### Finding the strain along [11-20] under uniaxial stress at which GaAlP2 (P3m1) reaches a target minimum direct gap

For GaAlP2 (P3m1), we look for the strain along [11-20] under uniaxial stress that brings the minimum direct gap to 2.111 eV, within 0.009 eV. The runs are done with MS2 in GPAW 26.7.0. Runs can only be done at -1.5, -0.75, 0, +0.75 and +1.5 %. Nothing in between is available.

Starting at 0 %, the calculation returns 2.197 eV.

This is too high, and a single run does not show which way to go. A second run at -0.75 % gives 2.207 eV.

Wrong direction: the next setting is +0.75 %, on the opposite side, and it yields 2.117 eV.

This meets the tolerance, which ends the search after three runs.

The table lists all runs described above, in the order in which they were made.

```
strain (%)  minimum direct gap (eV)
0                             2.197
-0.75                         2.207
0.75                          2.117
```